The aim is to find the strain along [010] under uniaxial stress at which the uniaxial stress of MgZn2CdO4 (Cm) reaches −3.0 GPa, within 0.3 GPa. This is determined by a series of PBEsol calculations in VASP. Within this study, a crystal can be evaluated at -3, -1.5, +1.5 and +3 % only.

A first calculation is made at +1.5 % and returns 1.4 GPa. So far the value is too high. It is known that more stretching needs more tensile stress. The search therefore moves to −3 %, and the result is −3.1 GPa. The run at −3 % gives −3.1 GPa, which lies within the tolerance. The search thus ends after two runs. Interpolating between the calculated points, the setting for exactly −3.0 GPa is estimated at about −2.90 %.